Target: a volume per atom of 12.55 Å³ for BaSrRu2O6 (Amm2), within 0.03 Å³. The setting varied is biaxial strain in the (001) plane, and the volume per atom is calculated with PBEsol using VASP. Runs are available only at -2.4, -1.2, 0, +1.2 and +2.4 %.

First, at 0 %: 12.41 Å³. At this stage the value is too low. Given that stretching a crystal usually gives it more volume, +1.2 % is the setting to try. It returns 12.56 Å³. That is within tolerance of the target, so the search stops here. For reference, interpolation gives about +1.12 % as the setting for exactly 12.55 Å³.